The question is at which share of Hf replaced by Ti the density of states near the Fermi level of Hf (hcp) comes to 1.04 states/eV per atom, within 0.02 states/eV per atom. The runs use PBEsol in VASP. Only the settings 0, 25, 50, 75 and 100 % can be computed.

The search starts at 50 %. The result is 1.16 states/eV per atom. The result lies above the target. A second run at 25 % is needed to find the direction. It gives 1.03 states/eV per atom. The target 1.04 states/eV per atom is met within the tolerance. The search ends here.